For NaBiS2 (I4_1/amd), the lattice parameter a depends on the share of S replaced by O. The aim is to find the setting that gives 4.8669 Å within a tolerance of 0.0400 Å, and PBE calculations in SIESTA are used for this. Only a limited set of settings is available for the calculations, namely 0, 25, 50 and 100 %.

First, the calculation is carried out at 50 %. The result is 5.4470 Å. A value above the target is obtained, and a second point is needed to see the trend. At 0 %, the result is 5.7249 Å. A step in the opposite direction is required, and so 100 % is chosen. It yields 4.8741 Å. The required value, 4.8669 Å, is reproduced within the tolerance, and the search is concluded.

All runs described above are listed below in the order in which they were carried out.

| share replaced (%) | a (Å) |
|---|---|
| 50 | 5.4470 |
| 0 | 5.7249 |
| 100 | 4.8741 |